The task is to find the share of Sb replaced by Sc at which BiSb3Te4Se2 (Pm) has a volume per atom of 32.02 Å³, to within 0.20 Å³. The calculations use PBE in VASP 6.6.1. Calculations are available only at the following settings: 0, 33.3, 66.7 and 100 %.

The first run, at 100 %, gives 31.57 Å³.

Run one used an extreme setting and fell short of the target. With only one direction left to try, 33.3 % came next and gave 33.38 Å³.

Since the target falls between the values at 33.3 % and 100 %, we try 66.7 %, which lies between them, and obtain 32.51 Å³.

The target of 32.02 Å³ lies between the results for 66.7 % and 100 %, which are neighbouring settings, but neither result is within the tolerance. The closer of the two is 100 %, at 31.57 Å³. A straight line between the two results reaches the target at about 84 %.